The minimum direct gap of ZrSnSe4 (I-4) as a function of biaxial strain in the (110) plane: locating the target

The question for ZrSnSe4 (I-4) is at which biaxial strain in the (110) plane its minimum direct gap reaches 1.59 eV, within 0.02 eV. We are answering it with HSE06@PBE calculations in GPAW 26.7.0. Before these calculations, we relaxed all structures with PBEsol. Runs are only possible at 0, +1.5, +3 and +4.5 %.

First up is the run at 0 %, which gives 1.97 eV. A value that is too high from the very end of the range narrows things down to one side. Our next run therefore used +3 %, and it returned 1.71 eV. From the last two points, a straight line hits the target at roughly +4.4 %. The closest setting on offer is +4.5 %, with a result of 1.60 eV. This meets the target of 1.59 eV within the tolerance, and the search is finished.